For Sn (diamond), we look for the biaxial strain in the (001) plane that brings the volume per atom to 35.517 Å³, allowing a tolerance of 0.100 Å³. Each run is a PBEsol calculation in the unnamed plane-wave code. Keep in mind that runs are possible at -3, -1.5, 0, +1.5 and +3 % and at no other settings.

Our starting point is 0 %. There the result is 34.977 Å³.

The result is too low. Physics helps with the next choice here: stretching a crystal usually gives it more volume. Following this, we move to +3 %, which gives 35.940 Å³.

A linear estimate from the last two runs points to about +1.7 %. The nearest setting we can use is +1.5 %, and it gives 35.468 Å³.

The value at +1.5 %, 35.468 Å³, lies within the tolerance, and we stop here after three runs.

To close, the runs are set out below in the sequence in which they were done.

| strain (%) | volume per atom (Å³) |
|---|---|
| 0 | 34.977 |
| 3 | 35.940 |
| 1.5 | 35.468 |